**Required share of Si replaced by C for a target entropy at 298 K in Si (diamond)**

For Si (diamond), which share of Si replaced by C gives an entropy at 298 K of 1.8 J/(K·mol of atoms) within 0.8 J/(K·mol of atoms)? Calculations with PBE in VASP 6.6.1 answer this. Runs are possible at 0, 12.5, 62.5, 87.5 and 100 % only.

We begin at 62.5 % and get 7.4 J/(K·mol of atoms).

That is too high. One run does not show which way to go, so a second run is made at 87.5 %. It gives 4.4 J/(K·mol of atoms).

The step was too small. Going further, to 100 %, gives 2.4 J/(K·mol of atoms).

The result is close enough to 1.8 J/(K·mol of atoms). The search ends here, after three runs.